Using r2SCAN in VASP 6.6.1, we calculate the volume per atom of InSb (zinc blende) at several values of the share of In replaced by Ga until it reaches 33.6 Å³, within 0.3 Å³. Calculations are available only at 0, 25, 50, 75 and 100 %, so the answer has to be chosen from among these settings.

We begin at 75 % and obtain 30.4 Å³. The result falls short of the target, and one run cannot tell us which way to go. A second run at 25 % gives 33.6 Å³. With this result inside the tolerance, the search is finished.